We search 10 crystals that contain zinc for one with a band gap of 2.0 eV, within 0.1 eV, and calculate the band gap with HSE06 in VASP for one candidate at a time.

Earlier calculations provide the formation energy of each candidate, listed below.

<table>
<tr><th>candidate</th><th>structure</th><th>formation energy (eV/atom)</th></tr>
<tr><td>ZnBeGeSnP4</td><td>Ama2</td><td>-0.225</td></tr>
<tr><td>Zn3Sn</td><td>Cu3Au type</td><td>0.142</td></tr>
<tr><td>Zn2PbO4</td><td>Cmmm</td><td>-1.200</td></tr>
<tr><td>ZrZnN2</td><td>P3m1</td><td>-1.065</td></tr>
<tr><td>ZnIn2Se2S2</td><td>Cmm2</td><td>-0.736</td></tr>
<tr><td>ZnIn2S4</td><td>P-42m</td><td>-0.746</td></tr>
<tr><td>Mg2ZnCdSe4</td><td>I-42m</td><td>-1.109</td></tr>
<tr><td>ZnBeS2</td><td>Pmc2_1</td><td>-1.030</td></tr>
<tr><td>ZnCu3S4</td><td>P-43m</td><td>-0.243</td></tr>
<tr><td>Zn2AlCuTe4</td><td>Ama2</td><td>-0.547</td></tr>
</table>

For crystals that contain zinc, earlier results show that the band gap mostly falls as the formation energy rises, with a higher formation energy giving a smaller band gap. This steers the search.

The search begins with ZnCu3S4. Its band gap is 0.0 eV.

Too low. We therefore turn to ZnIn2S4, whose formation energy is lower at -0.746 eV/atom, and obtain 2.6 eV.

The linear estimate through the last two points is a formation energy of -0.630 eV/atom. The nearest candidate still open is Zn2AlCuTe4, with -0.547 eV/atom. The result is 1.5 eV.

A linear estimate from the last two results suggests a formation energy of roughly -0.637 eV/atom. The closest remaining candidate is ZnIn2Se2S2, with -0.736 eV/atom, whose calculation yielded 2.0 eV.

With this result the crystal matches 2.0 eV, and the search stops after four runs.